The aim was to find the strain along [111] under uniaxial stress at which the mean nearest-neighbour distance of SiC (zinc blende) reached 1.877 Å, within 0.002 Å. This was answered with PW91 calculations in GPAW. The set of settings was fixed in advance at -3, -1.5, 0, +1.5 and +3 %, so runs could be made at these values only.

The search began at +3 %, which gave 1.904 Å. With the value so far too high, the search moved to the side indicated by the physics, because stretching a crystal usually moves its atoms apart. The run at 0 % gave 1.898 Å. The direction was right but the step too short. The next run, at −1.5 %, gave 1.878 Å. That met the target of 1.877 Å within the tolerance, so the search stopped.